Using PBEsol in VASP 6.6.1, we calculate the net spin moment per atom of one candidate at a time, looking among 15 films that contain strontium for one that gives 1.02 μB within 0.05 μB. Here is the mean nearest-neighbour distance for each candidate, as found in earlier calculations.

```
candidate       crystal structure                     film  mean nearest-neighbour distance (Å)
SrCo2As2(101)              I4/mmm                    3.7 Å                               2.4068
SrCo2P2(101)               I4/mmm                    7.1 Å                               2.3219
SrMn2P2(11-20)              P-3m1                    3.8 Å                               2.3703
SrMnCuAs2(100)              I-4m2                    8.1 Å                               2.5230
Sr3Co2O5(001)                   –  13 Å, Co at the surface                               2.2078
Sr2VO4(001)                I4/mmm                   12.6 Å                               2.1009
SrCaVO4(001)                    –  13 Å, Ca at the surface                               2.0758
SrNiO2(001)                  Cmcm                    7.4 Å                               2.0057
SrFe2As2(101)              I4/mmm                   11.1 Å                               2.4427
Sr2EuS3(001)                    –   9 Å, Sr at the surface                               2.8567
SrEuAsI(11-20)                R3m                    4.5 Å                               2.9405
BaSrVO4(001)                    –  13 Å, Ba at the surface                               2.1115
SrCaCuO4(001)                   –  12 Å, Ca at the surface                               2.0568
SrVPbO4(001)                    –  13 Å, Pb at the surface                               2.1051
Sr3Mn2O5(001)                   –  13 Å, Mn at the surface                               2.2676
```

When we look at earlier results for films that contain strontium, a larger mean nearest-neighbour distance tends to go with a larger net spin moment per atom. That gives us a sensible way to choose. Our first calculation is for SrMn2P2(11-20), with a result of 1.27 μB. The result is above the target. Following the rule of thumb, we move to a smaller mean nearest-neighbour distance and choose Sr3Mn2O5(001) (2.2676 Å), which gives 1.00 μB. We are now close enough to the target of 1.02 μB, and this crystal is the one we wanted.